**Selecting from films that contain silicon by density of states at the Fermi level**

Target: a density of states at the Fermi level of 0.34 states/eV per atom, tolerance 0.02 states/eV per atom, among 14 films that contain silicon. The calculations use PBE in the unnamed code and treat one candidate at a time.

From earlier calculations, the candidates have the following mean nearest-neighbour distances:

```
candidate,crystal structure,film,mean nearest-neighbour distance (Å)
NiPtSi2(010),Pmc2_1,11.7 Å,2.33
TiSi2(010),Immm,8.5 Å,2.61
NiPtSiGe(010),Pmc2_1,17.9 Å,2.38
Ni2PtRuSi2Ge2(010),–,"12 Å, Ru at the surface",2.35
CaMgZr2Si4(010),–,"8 Å, Mg at the surface",2.61
Ni2SiGe(001),P2_1/m,17.3 Å,2.31
W3Si3Ge2Sn(110),–,"14 Å, Sn at the surface",2.61
Si2GeC(11-20),R3m,6.9 Å,2.01
Si9Pb(11-20),R3m,4.0 Å,2.36
WSiGe(110),I4mm,11.6 Å,2.57
PtW3Si3Ge2(110),–,"14 Å, Pt at the surface",2.61
TiW3Si3Ge2(110),–,"14 Å, Ti at the surface",2.60
Ni2PdPtSi2Ge2(010),–,"12 Å, Pd at the surface",2.38
CaZrSi2(010),Amm2,6.1 Å,2.64
```

In films that contain silicon, a larger mean nearest-neighbour distance usually comes with a higher density of states at the Fermi level, according to earlier results. The search relies on this.

The candidate Ni2PtRuSi2Ge2(010) goes first and gives 0.48 states/eV per atom. Since the value is too high, we choose Ni2SiGe(001), whose mean nearest-neighbour distance is smaller at 2.31 Å. Its result is 0.34 states/eV per atom. This crystal meets the target of 0.34 states/eV per atom. The search ends after two runs.